Goal: find the biaxial strain in its plane at which WMoTe4 (single layer) has an effective hole mass of 0.52 mₑ (±0.01 mₑ). All runs used PBEsol in GPAW. Runs are only available at -2, -1, 0, +1 and +2 %.

First run at 0 %, result 0.54 mₑ.

Too high, but one run can't show which way to move. A second run at +2 %: 0.50 mₑ.

A straight line through the last two runs reaches the target at about +1.0 %. The nearest available setting is +1 %, which gives 0.52 mₑ.

That is within the tolerance, so the search stops here.